The Young's modulus of 9 crystals that contain zinc is calculated one by one with SevenNet-l3i5 (SevenNet 0.13.0) until one reaches 50.2 GPa within 3.0 GPa.

Volume per atom for each candidate, from earlier calculations:

| candidate | structure | volume per atom (Å³) |
|---|---|---|
| ErZnPb | half-Heusler | 24.443 |
| Mg3ZnSe4 | P4/mmm | 20.565 |
| Li2Zn2GaSb | Pm | 18.616 |
| Mn4ZnCdS8 | F-43m | 17.521 |
| ZnHg4Te4Se | I-4 | 34.099 |
| ZnCrSi | C2 | 13.224 |
| MgZn4O5 | Cm | 12.356 |
| Na4Zn4Sb2AsP | I4mm | 22.445 |
| MgZnHg2Se4 | I-42m | 28.084 |

Among crystals that contain zinc, those with a larger volume per atom have mostly had a lower Young's modulus in earlier results, so the search uses volume per atom as a guide. Start with Mg3ZnSe4: 85.6 GPa. Too high, so the search moves to a larger volume per atom. MgZnHg2Se4, with 28.084 Å³, gives 40.6 GPa. A line through the last two points gives volume per atom near 26.480 Å³. ErZnPb, at 24.443 Å³, is nearest. Result 50.1 GPa. This is the crystal sought. Search closed.